## Selecting one of the films with (100) faces by its ionisation energy

Out of 12 films with (100) faces we seek one whose ionisation energy is 4.89 eV to within 0.20 eV, computing the ionisation energy for one candidate at a time with HSE06@PBE in GPAW. The geometries come from a prior relaxation with PBE, a method other than the one used for the properties.

The band gap of each candidate is known from earlier calculations and is listed in the table below.

```
candidate,crystal structure,film,band gap (eV)
Mg4ZnS5(100),C2/m,10.6 Å,2.3
InAlN2(100),Pna2_1,11.5 Å,2.0
Si3Ge(100),P2/m,"19.2 Å, H-capped",1.3
SnCO4(100),I-4,7.3 Å,4.2
CsNa2BO3(100),Pmmn,14.7 Å,3.7
KAlF4(100),I-4m2,18.3 Å,8.3
Ga6AsP5(100),C2,11.8 Å,1.7
Zn4CdSe4S(100),Imm2,6.1 Å,2.7
LiP5(100),Pna2_1,5.2 Å,1.3
LaNbSi2O8(100),I-4m2,3.5 Å,3.4
Si2Ge3Sn(100),Pmn2_1,"4.1 Å, H-capped",2.6
Ga2InAsP2(100),Imm2,8.1 Å,1.9
```

Among films with (100) faces, a larger band gap has mostly gone together with a higher ionisation energy in earlier results. The search uses this as a guide.

1. We start with Si2Ge3Sn(100). Its ionisation energy comes out as 5.39 eV.
2. Because the last result exceeds the target, Ga2InAsP2(100) is taken next for its smaller band gap of 1.9 eV. Its result is 5.52 eV.
3. The result for Ga2InAsP2(100) moved away from the target, against the rule of thumb, so the band gap is not all that counts. The search continues. Since the value is too high, the next crystal should have a smaller band gap. The choice is Si3Ge(100), at 1.3 eV, and it yields 4.95 eV.

With this the search is complete. This crystal meets the target of 4.89 eV within the tolerance.